This section asks which pressure gives ZrPbSeO2 (P4/mmm) a lattice parameter a of 4.1350 Å, within 0.0040 Å. Each run is a PBE calculation in CP2K. Runs can be carried out at 0, 2.5, 5, 7.5 and 10 GPa but not in between or beyond these settings.

We start at 0 GPa, which gives 4.1956 Å. It is well established that pressure usually shortens the lattice parameters. With the current value too high, the sensible next choice is 2.5 GPa, and it yields 4.1734 Å.

A straight line through the last two runs reaches the target at about 6.8 GPa. The nearest available setting is 7.5 GPa, which gives 4.1330 Å. The result falls within the tolerance, which completes the search in three runs.